## Mean nearest-neighbour distance of SiGeP2 (P3m1) as a function of pressure

Calculations with rVV10 in the unnamed plane-wave code are used to find the pressure at which the mean nearest-neighbour distance of SiGeP2 (P3m1) comes to 2.3139 Å, allowing a deviation of 0.0008 Å. It should be understood that results can be obtained solely at 0, 0.5, 1 and 2 GPa.

Starting at 0 GPa, one obtains 2.3225 Å. The next run uses 0.5 GPa and gives 2.3184 Å. This setting was chosen because the value so far was too high, and pressure usually brings the atoms closer together. According to a straight line through the last two points, the target lies at about 1.05 GPa. Of the available settings, 1 GPa is nearest. It yields 2.3143 Å. It agrees with the target of 2.3139 Å within the tolerance, which concludes the search.